At which pressure does the minimum direct gap of ZrO2 (fluorite) reach 4.437 eV, within 0.010 eV? Calculations with r2SCAN in VASP answer this. Calculations are available only at 0, 4, 8, 12 and 16 GPa.

At 0 GPa, the first result is 4.269 eV.

The first run used an extreme setting and gave a value that is too low, which leaves settings on one side only. The next is 4 GPa, giving 4.327 eV.

The last two runs, joined by a straight line, reach the target at about 11.6 GPa. The run at 12 GPa, the nearest setting, yields 4.435 eV.

The target 4.437 eV is met within the tolerance, which ends the search after three runs.